To determine which of 9 films with (110) faces has a surface energy of 3.463 J/m² (tolerance 0.100 J/m²), successive LDA calculations were performed in the unnamed code, one candidate at a time.

Values of mean nearest-neighbour distance for each candidate, taken from earlier calculations, are listed below.

| candidate | crystal structure | film | mean nearest-neighbour distance (Å) |
|---|---|---|---|
| NiSiAs(110) | half-Heusler | 7.9 Å | 2.312 |
| Ti2Ag(110) | I4/mmm | 8.1 Å | 2.712 |
| NiCu(110) | P4/mmm | 3.4 Å | 2.357 |
| CaF2(110) | fluorite | 9.4 Å | 2.255 |
| AlAgTe2(110) | I-42d | 13.2 Å | 2.606 |
| In4Se3(110) | Pnnm | 9.3 Å | 2.698 |
| Fe3CoB2(110) | Fmm2 | 8.8 Å | 2.033 |
| BN(110) | zinc blende | 7.6 Å | 1.499 |
| SiS2(110) | I-42d | 5.7 Å | 2.038 |

In previous work on films with (110) faces, crystals with a larger mean nearest-neighbour distance were found for the most part to have a lower surface energy. This observation informed the order in which candidates were examined. NiSiAs(110) was calculated first, with a surface energy of 0.864 J/m². The result lies below the target. The next candidate, BN(110), has a smaller mean nearest-neighbour distance (1.499 Å) and gave 3.468 J/m². As the value lies within the tolerance, this is the crystal sought, found after two runs.